Using UPET 0.3.1 at the PET-MAD-S 1.6 level, we search for the biaxial strain in the (0001) plane at which Si2GeSn (P-6m2) attains a density of 4.24 g/cm³, to within 0.01 g/cm³. No settings other than -1.2, 0, +1.2 and +2.4 % were included in the calculations.

A first run is performed at -1.2 % and gives 4.32 g/cm³.
The present value is too high. Because stretching a crystal usually lowers its density, the appropriate next setting is 0 %, and this yields 4.24 g/cm³.
The target is reproduced within the tolerance, and the search terminates at this point.